**Screening films with (11-20) faces for a target ionisation energy**

The ionisation energy is to be calculated, candidate by candidate, for 11 films with (11-20) faces until one matches 5.259 eV within 0.080 eV. All runs use PBE in SIESTA 5.4.2. The crystal structures were relaxed beforehand with r2SCAN. For each candidate, the band gap is known from earlier calculations and is listed below.

| candidate | crystal structure | film | band gap (eV) |
|---|---|---|---|
| ZnCdSeS(11-20) | R3m | 4.0 Å | 2.6 |
| Zn5Te4Se(11-20) | R3m | 6.4 Å | 1.9 |
| AlInP2(11-20) | R3m | 9.9 Å | 1.1 |
| LaY3O6(11-20) | P3m1 | 7.4 Å | 3.2 |
| Na2PtC2(11-20) | P-3m1 | 9.1 Å | 0.2 |
| KNO3(11-20) | R3m | 11.0 Å | 2.9 |
| Si3Sn(11-20) | P3m1 | 6.0 Å, H-capped | 2.1 |
| Zn2SeS(11-20) | P3m1 | 3.9 Å | 3.5 |
| KYS2(11-20) | R-3m | 10.1 Å | 2.0 |
| AlGa2Sb2As(11-20) | P3m1 | 4.2 Å | 1.5 |
| ScAlO3(11-20) | R3c | 5.1 Å | 3.6 |

Earlier results for films with (11-20) faces show that a larger band gap mostly goes with a higher ionisation energy, which guides the choice of candidates.

First, ZnCdSeS(11-20) is calculated, yielding 6.027 eV. The value is too high. Next comes Zn5Te4Se(11-20), with a smaller band gap of 1.9 eV, giving 5.326 eV. After two runs, this crystal is identified as the one sought.